### The lattice parameter a of ZnO (rock salt) as a function of share of Zn replaced by Mg

Using UPET 0.3.1 with PET-MAD-S 1.6, we search for the share of Zn replaced by Mg giving ZnO (rock salt) a lattice parameter a of 4.213 Å, within 0.003 Å. Any run has to use one of 0, 12.5, 62.5, 75 and 100 %.

The first run, at 75 %, gives 4.219 Å. That is too high, and one run does not show which way to go, so a second run follows at 12.5 %. It gives 4.259 Å. Since the value moved away, we try 100 % instead, which yields 4.203 Å. Since 4.213 Å falls between the results for the neighbouring settings 75 % and 100 %, and neither is within the tolerance, the search stops here. The nearer result is that of 75 %, 4.219 Å. A straight line between the two reaches the target at roughly 84 %.